Search over strain along [110] under uniaxial stress for a target mean nearest-neighbour distance of Al2Ga3Sb2As3 (I-4m2)

The question addressed is at which strain along [110] under uniaxial stress the mean nearest-neighbour distance of Al2Ga3Sb2As3 (I-4m2) reaches 2.568 Å, within 0.001 Å. This is answered by PBE calculations in SIESTA. The choice of setting is confined to -0.75, 0, +0.75 and +1.5 %, as runs cannot be performed anywhere else.

A first run was made at +0.75 %, giving 2.565 Å. It is known that stretching a crystal usually moves its atoms apart. As the current value is too low, +1.5 % is chosen for the next run, and a value of 2.568 Å is obtained. The tolerance is met, so the search is ended here.